Finding the right biaxial strain in the (110) plane for a chosen volume per atom in WMoO6 (P4/nmm)

At which biaxial strain in the (110) plane does the volume per atom of WMoO6 (P4/nmm) reach 13.824 Å³, give or take 0.020 Å³? Calculations with PBEsol in the unnamed code can answer that. Runs are possible at -0.5, 0, +0.5 and +1 %, and at no other settings.

We start at +1 % and get 14.199 Å³. Physics gives a clear hint here, since stretching a crystal usually gives it more volume. As the value so far is too high, the next step is 0 %, which yields 13.939 Å³.

A straight line through the last two runs reaches the target at about -0.44 %. The nearest available setting is -0.5 %, which gives 13.817 Å³. This meets the target of 13.824 Å³ within the tolerance, so no further runs are needed. In all, the search took three runs.